### Selection from crystals of space group Pm by formation energy

The search covers 10 crystals of space group Pm, with the aim of finding a formation energy of -0.2782 eV/atom (tolerance 0.0500 eV/atom). Candidates were calculated one after another with PBEsol in VASP.

Known values of the mean atomic mass for the candidates are as follows.

```
candidate,mean atomic mass (u)
Ag5Au3Sn8,130.0
Pd3Pt2IrGe3,124.4
Sc4Te3Se3,80.0
Rb3NaLi4O4,30.9
In2Ag2Au3Sb3,140.2
Al7Co4NiPt2,62.4
HfTi2VO8,37.8
ZnCdHg2S4,88.4
K4Na4AsPCl2,35.4
Al2GaIn5Sb2As6,86.9
```

Among crystals of space group Pm, a higher mean atomic mass has mostly gone with a higher formation energy in earlier results, and the selection was made accordingly.

For In2Ag2Au3Sb3, the first candidate, the calculated formation energy is 0.0101 eV/atom. Too high. Moving to a lower mean atomic mass, the next candidate is Pd3Pt2IrGe3 (124.4 u), which yields -0.4021 eV/atom. From a straight line through the previous two results, the target corresponds to a mean atomic mass of about 129.1 u. Ag5Au3Sn8, at 130.0 u, is nearest among those left. Its result is -0.0957 eV/atom. The search was stopped after three runs. According to the results so far and the rule used to select candidates, the sought crystal should have a mean atomic mass in the range 124.4 u to 130.0 u. No untried candidate lies in this range, and the closest value obtained was -0.4021 eV/atom, for Pd3Pt2IrGe3.